Here we're looking for the pressure that gives Au5Sn (R32) a maximum zone-centre phonon frequency without LO shift of 159.0 cm⁻¹, within 2.0 cm⁻¹. The calculations are done with r2SCAN in the unnamed plane-wave code. The runs are limited to 0, 5, 10, 15 and 20 GPa, with nothing in between.

At 20 GPa, the result is 180.3 cm⁻¹. Too high on the first try, and that was at the end of the range, so there is nothing further in that direction. We go to 10 GPa, which comes out at 159.4 cm⁻¹. This result meets the target within the tolerance, and with two runs made, we're finished.